ZnO (zinc blende): the biaxial strain in the (111) plane required for a prescribed density

Calculations at the Tersoff level in LAMMPS were used to locate the biaxial strain in the (111) plane at which ZnO (zinc blende) attains a density of 5.82 g/cm³, to within 0.01 g/cm³. Runs can be carried out only at -1.5, -1, -0.5 and 0 %, with no intermediate settings.

At 0 %, the initial run returns 5.73 g/cm³.

With the current value too low, the choice of the next setting follows from the fact that stretching a crystal usually lowers its density. Accordingly, -0.5 % is calculated next and yields 5.76 g/cm³.

The linear estimate based on the last two runs is about -1.50 %, and the closest setting that can be used, -1.5 %, gives 5.82 g/cm³.

The value is within the tolerance, which ends the search.